### Finding the biaxial strain in the (001) plane that gives LiPd (CsCl type) a chosen volume per atom

The task is to find the biaxial strain in the (001) plane at which LiPd (CsCl type) has a volume per atom of 12.978 Å³, to within 0.010 Å³. The calculations use PBEsol in GPAW. Only the following settings are available for runs: -1, 0, +1 and +2 %.

A first calculation at 0 % yields 12.885 Å³. At this stage the value is too low. Physics helps with the next step: stretching a crystal usually gives it more volume. We therefore choose +1 %, which gives 12.974 Å³. That is within the tolerance, and the search is complete.